The question is at which strain along a shortest lattice vector under uniaxial stress the minimum direct gap of Ge2PBr (single layer) reaches 1.195 eV, within 0.020 eV. Calculations with PBE in GPAW 26.7.0 answer it. Runs can be carried out at -2.4, -1.2, 0, +1.2 and +2.4 % and at no other settings.

The first run is at 0 %. It gives 1.284 eV. This is too high. With one run, the right direction is unknown. The second run uses −1.2 %. Its result is 1.386 eV. By a linear estimate, the target lies at about +1.0 %. We take the nearest available setting, +1.2 %. The result is 1.193 eV. The result falls inside the tolerance. The search is complete.